There are 12 point defects in crystals that contain selenium to choose from. We want one with a change in volume per atom of −0.48 %, give or take 0.10 %. We calculate one candidate at a time with PBE+D3(BJ) in GPAW. For each candidate, the distance to the site's neighbours is already known from earlier calculations. The table shows these values.

```
candidate    crystal structure                                                                defect  mean distance to neighbours (Å)
Hf2TeSe3                 P-3m1                                                              8.33% Nb                            2.687
Sn2SeS3                   P3m1    Ti-doped, +1% biaxial strain in the (0001) plane, cell of 24 atoms                            2.511
Ga3InTe2Se2               P3m1                                                                25% As                            2.470
TiSn2Se4S2                P3m1                                                                25% Nb                            2.524
Ta2W2TeSe7                P3m1                                             I-doped, cell of 36 atoms                            2.779
ZrTiSe2S2                P-3m1                                            As-doped, cell of 24 atoms                            2.688
HfTiSe2S2                   Pm                                            Bi-doped, cell of 24 atoms                            3.016
MoTeSe                   P-6m2                                             P-doped, cell of 24 atoms                            2.433
WMoSe4                   P-6m2  Nb-doped, −1.2% biaxial strain in the (0001) plane, cell of 24 atoms                            2.549
La4Se3S3                Pmc2_1                                                              8.33% Cl                            3.020
SnSeS                     P3m1                    16.7% P, +0.75% biaxial strain in the (0001) plane                            2.592
Se                      P3_121                                            Sb-doped, cell of 27 atoms                            2.657
```

I used a trend from earlier results for point defects in crystals that contain selenium. In these, a larger distance to the site's neighbours mostly comes with a larger change in volume per atom.

For Ga3InTe2Se2 with 25% As, the first candidate, we get −1.87 %.

That value is too low. We move to a larger distance to the site's neighbours and take Sb-doped Se, whose distance to the site's neighbours is 2.657 Å. The result is −0.47 %.

The value is close enough to −0.48 %. This crystal is the answer.